This section looks for a density of 6.2 g/cm³, within 0.2 g/cm³, among 12 crystals that contain cobalt. We compute the density of each candidate separately, with PBEsol in the unnamed code. Each candidate is listed below with its known mean atomic mass.

| candidate | structure | mean atomic mass (u) |
|---|---|---|
| Ti4Al3CoCu8 | P4/mmm | 52.48 |
| Al8CoNi3 | Pm-3m | 37.57 |
| Ti3Al3CoIr2Ru3 | Imm2 | 80.93 |
| Ti2CoNi2Si4 | P3m1 | 42.71 |
| CoNiSi4 | P4/mmm | 38.33 |
| Fe3Co2Ni7 | P2/m | 58.02 |
| CoNiCu | I4mm | 60.39 |
| TaAlCoCu | P4mm | 82.60 |
| CoNi2Mo2Si4 | P3m1 | 53.40 |
| Ti2Co | I4/mmm | 51.56 |
| CoNiPt2Si4 | Pm | 77.52 |
| MnFe3CoNi3 | Pmm2 | 57.19 |

The choice follows a trend seen in earlier results for crystals that contain cobalt. Those with a higher mean atomic mass mostly have a higher density.

CoNiSi4 is calculated first. It gives 5.0 g/cm³. Since the result is too low, Ti2Co comes next. Its mean atomic mass of 51.56 u is higher. The calculation gives 6.2 g/cm³. This is the crystal that was looked for. The search took two runs.